The aim here is to find the pressure at which Zn (hcp) has a density of 8.2 g/cm³, give or take 0.1 g/cm³, using calculations with r2SCAN in GPAW 26.7.0. Any answer has to come from a short list, since runs are available at 0, 5, 10 and 15 GPa and nowhere in between.

The first run, at 0 GPa, gives 7.4 g/cm³. Because pressure raises the density, a value that is too low points towards 10 GPa. Running that setting yields 8.2 g/cm³. That lies within the tolerance, and no further runs are needed.